Locating the target ionisation energy in a screen of films that contain tellurium

Using PW91 in SIESTA, we calculate the ionisation energy of 8 films that contain tellurium one by one until one reaches 5.852 eV within 0.020 eV.

The band gap of each candidate is known from earlier calculations:

```
candidate,crystal structure,film,band gap (eV)
CdHgTeSe(11-20),R3m,4.6 Å,1.810
Mg2TeS(11-20),–,"9 Å, S at the surface",2.755
ZnCdTe2(11-20),R3m,4.5 Å,2.276
Mg2Zn2TeSe3(11-20),–,"8 Å, Te at the surface",2.200
Mg2TeSe(11-20),–,"9 Å, Se at the surface",2.711
Zn3TeS2(10-10),–,"10 Å, Te at the surface",0.887
MgZnTe2(100),Pmn2_1,6.7 Å,2.530
MgTe(11-20),wurtzite,20.5 Å,2.548
```

Earlier results for films that contain tellurium show that those with a larger band gap mostly have a higher ionisation energy. This guides the choice.

Zn3TeS2(10-10) comes first and gives 4.236 eV.

This is too low, so next is a crystal with a larger band gap: Mg2TeSe(11-20), with 2.711 eV. It gives 6.031 eV.

Linear estimate from the last two results: band gap about 2.529 eV. Nearest remaining: MgZnTe2(100), with 2.530 eV, giving 5.524 eV.

A straight line through the last two results puts the target at a band gap of about 2.647 eV. Of the remaining candidates, MgTe(11-20) comes nearest (2.548 eV) and gives 5.851 eV.

With the target, 5.852 eV, met, this is the crystal sought. The search ends after four runs.